Which of 14 crystals that contain tin has a formation energy of −0.8505 eV/atom, within 0.1000 eV/atom? To find out, we calculate the formation energy with MACE-MPA-0+D3(BJ) in MACE, one candidate at a time.

Previous calculations provide a starting point: the volume per atom of each candidate, shown here.

```
candidate          structure  volume per atom (Å³)
ZrSn2Se3S3                Cm                24.060
TiNiSn          half-Heusler                16.948
HfSnSe2S2               P2/m                23.703
Ba2ZrHf3Sn2O12            Cm                14.717
MgSnO3                  P4mm                13.638
HfSi2SnO8              I-4m2                10.821
Sr2HfSnO6               I4/m                13.514
Zr2HfSnO8               C222                14.409
Zn4Sn4SbP7                P1                23.488
HfSnO4              I4_1/amd                13.218
ZnSnAsP           I2_12_12_1                23.847
Mg4GeSnO8               P2/m                10.579
Si3SnO8                 P3m1                19.628
Ga8GeSnO16               P-1                11.450
```

The choice is guided by a pattern seen earlier in crystals that contain tin. Those whose volume per atom is larger mostly have a higher formation energy.

We start with HfSi2SnO8, which comes out at −2.8778 eV/atom. That is too low, so the next pick has a larger volume per atom: Si3SnO8, at 19.628 Å³. It gives −2.4885 eV/atom. Since the value falls short, we look for a larger volume per atom and choose ZrSn2Se3S3, with 24.060 Å³. Its result is −0.7837 eV/atom. This is the crystal we were looking for.